# The mean nearest-neighbour distance of TaNbCN (P3m1) and the pressure needed to reach a given value

Using SCAN in VASP, we search for the pressure at which the mean nearest-neighbour distance of TaNbCN (P3m1) equals 2.2008 Å to within 0.0007 Å. Here the choice is limited: a run can be performed at 0, 2.5, 5 and 7.5 GPa, and at no other setting.

We begin at 7.5 GPa, where the calculation yields 2.1859 Å. So far the result is too low. Physics tells us that pressure usually brings the atoms closer together, and following that hint we move to 2.5 GPa, where the value comes out at 2.1956 Å.

Fitting a straight line to the last two points, we expect the target at about -0.2 GPa, so the next run is at 0 GPa, the nearest available setting. It yields 2.2007 Å. That falls within the tolerance, so no further runs are needed, and the search is complete after three runs.